Searching crystals that contain aluminium for a chosen Debye temperature

The aim is to find, among 12 crystals that contain aluminium, a crystal with a Debye temperature of 373.66 K, allowing 20.00 K. Calculations with LDA in GPAW are done for one candidate after another. As a starting point, the following table gives the mean nearest-neighbour distance of each candidate, taken from earlier calculations.

| candidate | structure | mean nearest-neighbour distance (Å) |
|---|---|---|
| AlAs | wurtzite | 2.44 |
| TiAl2B6 | R-3m | 1.92 |
| Al2PN | P3m1 | 2.01 |
| AlN | zinc blende | 1.88 |
| TiAlAu | half-Heusler | 2.59 |
| Al2CoRu | P4/mmm | 2.48 |
| Al4SbAs2P | P-42m | 2.43 |
| AlBP2 | R3m | 2.06 |
| Al3Rh | Cu3Au type | 2.70 |
| Al2BAs2P | I-4m2 | 2.24 |
| AlFe | CsCl type | 2.44 |
| AlGaSbP | Pmm2 | 2.44 |

Within crystals that contain aluminium, earlier results link a larger mean nearest-neighbour distance to a lower Debye temperature in most cases, which offers a guide for the search.

For Al2PN, the first candidate, the calculated Debye temperature is 619.11 K. Since the value is too high, we move to a crystal with a larger mean nearest-neighbour distance, namely Al2BAs2P at 2.24 Å. Its result is 487.50 K. As the value is too high, the next candidate should have a larger mean nearest-neighbour distance. For Al4SbAs2P, with 2.43 Å, the calculation gives 378.98 K. That crystal meets the target within the tolerance, so the search concludes here, having taken three runs.